Finding the pressure that gives LiBiO3 (R-3c) a chosen minimum direct gap

This search uses r2SCAN in the unnamed code to find the pressure at which LiBiO3 (R-3c) reaches a minimum direct gap of 1.348 eV within 0.020 eV. The available settings are 0, 2.5, 5 and 7.5 GPa. Any answer therefore has to be one of these values.

The first run, at 0 GPa, gives 1.143 eV. We started at the edge of the range of settings. That result was too low, which left only the settings on one side as candidates. Of these, 2.5 GPa came next, with a result of 1.230 eV. A linear estimate from the last two runs puts the target at roughly 5.9 GPa. The nearest setting available is 5 GPa, and the run there yields 1.314 eV. We are closer but not there yet. Continuing in the same direction to 7.5 GPa, we find 1.395 eV. We were not able to reach the target within the tolerance. It lies between the results for 5 GPa and 7.5 GPa, two neighbouring settings, and no setting exists between them. The best we can report is 5 GPa, with 1.314 eV. A linear estimate places the target of 1.348 eV at about 6.0 GPa.

The next table gathers the runs from this section in the sequence in which they were done.

| pressure (GPa) | minimum direct gap (eV) |
|---|---|
| 0 | 1.143 |
| 2.5 | 1.230 |
| 5 | 1.314 |
| 7.5 | 1.395 |